Let's find, for Al3InSb4 (P-43m), the share of Sb replaced by As at which the maximum zone-centre vibration frequency is 311 cm⁻¹, allowing 2 cm⁻¹ either way. The calculations are done with PBE in VASP 6.6.1. The runs available to us cover 0, 25, 50, 75 and 100 %, and nothing in between.

First we try 25 %, which gives 322 cm⁻¹.
Since the value is above the target and one run doesn't show the direction, we add a second run at 0 %, which gives 311 cm⁻¹.
Close enough to 311 cm⁻¹, and the search ends after two runs.